# Search among crystals of three elements for a given shortest interatomic distance

Which of these 13 crystals of three elements reaches a shortest interatomic distance of 1.969 Å within 0.030 Å? Running them in turn with r2SCAN in the unnamed code. Each candidate's mean atomic mass is already available. Here it is.

```
candidate,structure,mean atomic mass (u)
BiVO4,I4_1/a,54.0
Tl3VSe4,I-43m,122.5
Rb3AsF6,Fm-3m,44.5
Ba2MgH6,P-3m1,33.9
GaCuSe2,chalcopyrite,72.8
V2AlC,P6_3/mmc,35.2
RbBiF6,R-3,51.1
LiNbO3,R3c,29.6
Na2PdH4,I4/mmm,22.3
TlRhO2,R-3m,84.8
CsPbI3,cubic perovskite,144.2
LiAlH4,I4_1/a,6.3
TlSbO3,cubic perovskite,74.8
```

Among crystals of three elements, earlier results link a higher mean atomic mass to a larger shortest interatomic distance in most cases. The choice follows this.

Began with LiNbO3, which gives 1.878 Å. Too low a result points to a higher mean atomic mass, and V2AlC, at 35.2 u, is calculated next, yielding 2.009 Å. Too high. Next comes Ba2MgH6, whose mean atomic mass is lower at 33.9 u. Its result is 1.970 Å. This is the crystal we were looking for. The search ends.